Calculations with PBEsol in Quantum ESPRESSO are used to find the biaxial strain in the (0001) plane for which AlBN2 (P3m1) attains a static permittivity of 9.8, to within 0.1. The settings considered here are restricted to -4.5, -3, -1.5 and 0 %.

The search is begun at 0 %, where 10.3 is found. Since the result at the outermost setting already exceeded the target, only settings on one side were left. The calculation was then repeated with −3 %, which gave 9.5.

From a straight line through the two most recent results, the target is expected at about −1.9 %. The run is made at −1.5 %, the nearest available setting, and gives 9.8. The required setting is −1.5 %, for which 9.8 is found.